We look among 9 films with (10-10) faces for one with an ionisation energy of 2.777 eV, to within 0.060 eV. Each candidate is calculated separately with WC in GPAW. Before these calculations, all structures had been relaxed with PBE.

Previous calculations provide the band gap for every candidate:

| candidate | crystal structure | film | band gap (eV) |
|---|---|---|---|
| CdSe(10-10) | wurtzite | 15.2 Å | 0.97 |
| SiO2(10-10) | R32 | 9.3 Å | 4.36 |
| ZnS(10-10) | wurtzite | 6.7 Å | 2.31 |
| ZnTe(10-10) | wurtzite | 3.8 Å | 2.27 |
| CdTe(10-10) | P3_221 | 13.3 Å | 1.01 |
| Al6As5P(10-10) | P31m | 18.1 Å | 1.46 |
| SiC(10-10) | P6_3mc | 8.1 Å, H-capped | 2.66 |
| Na3Sb(10-10) | P6_3/mmc | 4.6 Å | 0.40 |
| GaP(10-10) | wurtzite | 13.4 Å | 1.31 |

Earlier results for films with (10-10) faces show that those with a larger band gap mostly have a higher ionisation energy. We use this to guide the choice of the next candidate. First up is CdTe(10-10), with a calculated ionisation energy of 4.622 eV. Since the value is too high, the next choice is Na3Sb(10-10), whose band gap of 0.40 eV is smaller. It yields 2.758 eV. This is close enough to the target, and the search among the candidates ends here after two runs.